Among 13 crystals that contain tin, which one reaches a maximum zone-centre phonon frequency without LO shift of 635 cm⁻¹ within 30 cm⁻¹? The maximum zone-centre phonon frequency without LO shift is calculated for a single candidate at a time, using PBEsol in VASP. The table below gives the bulk modulus for each candidate, as obtained in earlier calculations.

| candidate | bulk modulus (GPa) |
|---|---|
| SnSb2O6 (P-31m) | 103 |
| CdNiSn2 (P-3m1) | 81 |
| YSn3 (Cu3Au type) | 65 |
| Cd3SnS4 (P4/mmm) | 76 |
| NaSnP (P6_3mc) | 34 |
| ThSn3 (Cu3Au type) | 78 |
| SnPbSeS (R3m) | 57 |
| TiSi2SnO8 (Immm) | 248 |
| Si5SnN8 (F-43m) | 275 |
| SnPb2SeS2 (P-3m1) | 58 |
| SiSnC2 (P6_3mc) | 170 |
| SiGe2SnO8 (C2/m) | 229 |
| SnO2 (fluorite) | 209 |

Earlier results for crystals that contain tin show that those with a higher bulk modulus mostly have a higher maximum zone-centre phonon frequency without LO shift, and we use this to guide the choice.

1. Our first choice is NaSnP. Its maximum zone-centre phonon frequency without LO shift is 319 cm⁻¹.
2. Too low, so we move to a higher bulk modulus and try SnSb2O6 (103 GPa). Its result is 631 cm⁻¹.

Its value matches the target of 635 cm⁻¹ within the tolerance, so this is the crystal the search was meant to find.